The task is to bring the density of Na6WSnO8 (P2) to 4.906 g/cm³, within 0.010 g/cm³, by changing the biaxial strain in the (001) plane. Each run is a PBEsol calculation in the unnamed code. The choice is limited to -1.2, 0, +1.2 and +2.4 %. A run at a setting in between is not possible.

At +1.2 %, the first run gives 4.719 g/cm³. The last run gives a value that is too low. The next setting follows from the fact that stretching a crystal usually lowers its density. It is 0 %, and it gives 4.814 g/cm³. A straight line through the last two runs reaches the target at about −1.2 %. The nearest available setting is −1.2 %. It gives 4.911 g/cm³. The result lies within the tolerance of the target value. We stop.